# AlInSbP (Pmm2): setting the volume per atom by changing the strain along [100] under uniaxial stress

This search looks for the strain along [100] under uniaxial stress at which the volume per atom of AlInSbP (Pmm2) comes to 27.01 Å³, within 0.01 Å³. Each run uses PBEsol in GPAW 26.7.0. Only the values 0, +0.75, +1.5 and +2.25 % can be sampled in the calculations.

The first run, at 0 %, gives 26.83 Å³. The last value was too low. It is known that stretching a crystal usually gives it more volume. This points to +1.5 % as the next setting. The run gave 27.01 Å³. This meets the target of 27.01 Å³ within the tolerance. The search ends.